# Searching films that contain arsenic for a wanted ionisation energy

Which of these 9 films that contain arsenic has an ionisation energy of 4.73 eV, within 0.02 eV? We calculate the ionisation energy for one candidate at a time, using PBEsol in CP2K 2026.2. Each candidate's band gap is known from earlier calculations, as shown in this table:

\begin{tabular}{lrrr}
\hline
candidate & crystal structure & film & band gap (eV) \\
\hline
GaInAsP(11-20) & – & 8 Å, As at the surface & 1.4 \\
In2SbAs(11-20) & P3m1 & 6.7 Å & 0.6 \\
In3Sb2As(100) & I-4m2 & 4.5 Å & 0.8 \\
Ga5Sb2As3(110) & – & 10 Å, Sb at the surface & 0.2 \\
AlGa4As5(100) & I-4 & 9.0 Å & 0.8 \\
AlInSbAs(11-20) & R3m & 4.3 Å & 1.5 \\
Hg2As3I(001) & C2/c & 4.2 Å & 1.3 \\
AlB2AsP2(11-20) & P3m1 & 6.7 Å & 0.3 \\
AlAs(11-20) & wurtzite & 4.0 Å & 2.0 \\
\hline
\end{tabular}

Earlier results tell us something useful about films that contain arsenic: when the band gap is larger, the ionisation energy is mostly higher as well. This guides which candidate we pick.

For Ga5Sb2As3(110), the first one we try, the ionisation energy is 4.39 eV. Too low. So we look for a larger band gap and choose In3Sb2As(100), at 0.8 eV. Its result is 4.74 eV. We have found our crystal, so the search is finished.